The minimum direct gap of 12 crystals that contain arsenic is to be calculated with LDA (VWN) in FLEUR MaX-R8.1, one candidate at a time, until one meets 1.4 eV within 0.1 eV. The calculations start from structures that had already been relaxed with PBEsol. The table below gives the known mean atomic mass of each candidate.

| candidate | structure | mean atomic mass (u) |
|---|---|---|
| AlGaAsP | R3m | 50.7 |
| Ga2AsP | R3m | 61.3 |
| Al2GaSbAs2 | I-4m2 | 65.9 |
| Al2In2Sb3As | Pmm2 | 90.5 |
| Li6AsN | P-6m2 | 16.3 |
| Al2SbAs | P-4m2 | 62.7 |
| Al2BAsP2 | I-4m2 | 33.6 |
| Al2GaAsP2 | P3m1 | 43.4 |
| LiAsF6 | R-3 | 24.5 |
| Al2GaAs3 | P3m1 | 58.1 |
| Al2InSb2As | I-4m2 | 81.2 |
| Na2Be2SbAs | P-6m2 | 43.4 |

Among crystals that contain arsenic, a higher mean atomic mass has mostly gone with a smaller minimum direct gap in earlier results, which helped direct the search.

For the first candidate, Ga2AsP, the calculation gives 0.8 eV. With the result too low, the search moves to AlGaAsP, whose mean atomic mass of 50.7 u is lower, and obtains 1.1 eV. Since the result lies below the target, we turn to a crystal with a lower mean atomic mass, namely Al2GaAsP2 (43.4 u), which yields 1.4 eV. This is the crystal that was sought, and the search ends here.